At which biaxial strain in the (0001) plane does the minimum optical phonon frequency of AuSn (NiAs type) reach 37.39 cm⁻¹, within 1.00 cm⁻¹? Calculations with r2SCAN in the unnamed code should answer this. Keep in mind that runs are restricted to -2.4, -1.2, 0, +1.2 and +2.4 %.

The first run, at -1.2 %, gives 53.85 cm⁻¹. That is too high. One run alone does not tell which way to go, so the next is at 0 %. It gives 48.78 cm⁻¹. Going by a straight line through the last two results, the target should be near +2.7 %. At +2.4 %, the nearest setting, we get 37.06 cm⁻¹. This meets the target, and we stop.